# The Fermi velocity of Al2NiRh (P4/mmm) as a function of strain along [001] under uniaxial stress

This section determines the strain along [001] under uniaxial stress at which Al2NiRh (P4/mmm) attains a Fermi velocity of 4.511 ×10⁵ m/s, within 0.030 ×10⁵ m/s, using PBEsol calculations carried out in Quantum ESPRESSO. Calculations are available at -1.2, 0, +1.2 and +2.4 % and at no other settings.

At 0 %, the starting point, the result is 4.572 ×10⁵ m/s. Too high as it stands, the result leaves open which direction to take, so a second calculation follows at +1.2 %. It yields 4.724 ×10⁵ m/s. Because that step led away from the target, the next run goes to the other side, at -1.2 %. It gives 4.410 ×10⁵ m/s. For the target of 4.511 ×10⁵ m/s, the search ends without a match. The adjacent settings -1.2 % and 0 % fall on either side of it, neither within the tolerance. Closest is 0 %, at 4.572 ×10⁵ m/s, and a straight line between the two results meets the target near -0.5 %.